The question is which strain along [110] under uniaxial stress gives LaNi2P2 (I4/mmm) a mean nearest-neighbour distance of 2.4729 Å, to within 0.0006 Å, and it is answered by PBE calculations in GPAW. Calculations are available only at -2, -1, 0, +1 and +2 %, so the answer has to be chosen from among these settings.

Starting at -1 %, the result is 2.4623 Å. The result up to now is too low. It is known that stretching a crystal usually moves its atoms apart, so the setting should be changed in that sense, and we therefore try 0 %, obtaining 2.4703 Å.

We are closer but not yet there, so the next run goes further, to +1 %, and gives 2.4717 Å. Taking the last two runs as points on a straight line puts the target at roughly +1.9 %. Running at +2 %, as near to that as the settings allow, gives 2.4732 Å. This meets the target of 2.4729 Å within the tolerance, which ends the search.